Which of 12 crystals of three elements has an effective electron mass of 0.26 mₑ, within 0.02 mₑ? Candidates are calculated one at a time with r2SCAN+D3(BJ) in GPAW. Crystal structures come from a prior relaxation with PBEsol. From earlier calculations, the candidates have the following values of band gap:

```
candidate	structure	band gap (eV)
Al2BiAs	P-4m2	0.587
CaBe2As2	P-3m1	0.958
Cu4I3Cl	P-43m	1.415
Al3AsP2	P3m1	1.683
Al6PN5	Cm	1.125
LiAlO2	R-3m	7.395
AlBN2	Pmc2_1	4.670
Na2CO3	C2/m	4.769
MgZnO2	P-6m2	1.799
Al2InAs3	I-4m2	1.608
In3AsP2	Imm2	0.728
Al4As3P	P-43m	1.698
```

Among crystals of three elements, earlier results show that a larger band gap mostly goes with a larger effective electron mass. This guides the choice of candidates. The first candidate is In3AsP2, with an effective electron mass of 0.05 mₑ. Since the value is too low, the next candidate is MgZnO2, whose band gap is larger (1.799 eV). Result: 0.27 mₑ. The crystal therefore meets the target 0.26 mₑ, which completes the search.